Which strain along [001] under uniaxial stress brings the volume per atom of GaAs (zinc blende) to 22.74 Å³, give or take 0.02 Å³? The calculations below, done with r2SCAN in VASP 6.6.1, settle it. Runs were only possible at 0, +1.5, +3 and +4.5 %, so the answer is limited to those points.

At +3 %, the first calculation comes out at 23.04 Å³.

Given that stretching a crystal usually gives it more volume and that the result is too high, +1.5 % is next. That run returned 22.89 Å³.

From a linear estimate through the last two runs, the target should be near 0.0 %. The closest available setting, 0 %, gives 22.75 Å³.

With that, the target is met within tolerance and no further runs are needed.